## Exercise: choosing from crystals of space group C2/c by longitudinal speed of sound

The exercise asked which of 10 crystals of space group C2/c had a longitudinal speed of sound of 6.302 km/s, within 0.200 km/s. The longitudinal speed of sound was calculated with MACE-MPA-0 in MACE, one candidate at a time. Before the search, we gathered the mean nearest-neighbour distance of each candidate from earlier calculations:

| candidate | mean nearest-neighbour distance (Å) |
|---|---|
| LaNbSe4 | 2.6089 |
| Li2PbO2 | 1.9502 |
| Y2C2N4O | 1.6056 |
| Sr2ZnPd2 | 2.8539 |
| ScGaO3 | 1.8816 |
| NaLiAg2O2 | 2.1155 |
| ZrSi2O6 | 1.6774 |
| SiGe2SnO8 | 1.8576 |
| In2CuSn2 | 2.7741 |
| LiZn2O3 | 2.0820 |

For crystals of space group C2/c, earlier results indicated that a larger mean nearest-neighbour distance mostly went with a lower longitudinal speed of sound. We used this to choose among the candidates.

1. A first run was made for In2CuSn2, giving 2.838 km/s.
2. The last value fell short of the target, so ScGaO3, with its smaller mean nearest-neighbour distance of 1.8816 Å, was calculated next, giving 6.360 km/s.

This crystal met the target within the tolerance, and the search ended after two runs.